Using GPAW and HSE06@PBE, we search for the strain along [001] under uniaxial stress at which BaSnO3 (cubic perovskite) reaches a minimum direct gap of 3.01 eV within 0.01 eV. The crystal structures used here had previously been relaxed with r2SCAN. Calculations are available only at the following settings: -1, -0.5, 0, +0.5 and +1 %.

At 0 %, the first result is 2.94 eV.
One run cannot show whether to increase or decrease the setting, and the value is too low. At -0.5 % we obtain 2.97 eV.
From a linear estimate based on the last two results, the target lies near -1.17 %. At -1 %, the closest setting, the result is 3.01 eV.
Here the result meets the target within the tolerance, and the search is complete after three runs.